## Candidates among crystals that contain aluminium for a required Debye temperature

A Debye temperature of 289 K, to within 20 K, is sought among 10 crystals that contain aluminium. One candidate at a time is calculated with PET-OMat-S in UPET. Values of the volume per atom are available for all candidates from earlier calculations. They are set out in the following table.

| candidate | structure | volume per atom (Å³) |
|---|---|---|
| Al2InBAs4 | P3m1 | 22.547 |
| TiAlIr | P3m1 | 15.327 |
| AlGaBiSb | P3m1 | 31.890 |
| Ti4AlGeC2 | P-6m2 | 13.720 |
| Al4PN3 | P-43m | 12.852 |
| Ti3AlRu2 | P4/mmm | 15.077 |
| Sr3AlN3 | P6_3/m | 19.566 |
| Sc3AlIn2N6 | C2/m | 11.563 |
| CaAlIn | P-4m2 | 24.632 |
| Al2CuAg | Imm2 | 15.202 |

Among crystals that contain aluminium, those with a larger volume per atom have mostly been found to have a lower Debye temperature. The choice is guided accordingly.

The first candidate is AlGaBiSb, and its Debye temperature comes out as 214 K.

Too low a value calls for a smaller volume per atom, and CaAlIn, with 24.632 Å³, is calculated next, yielding 288 K.

This is the crystal that was sought, and the search ends after two runs.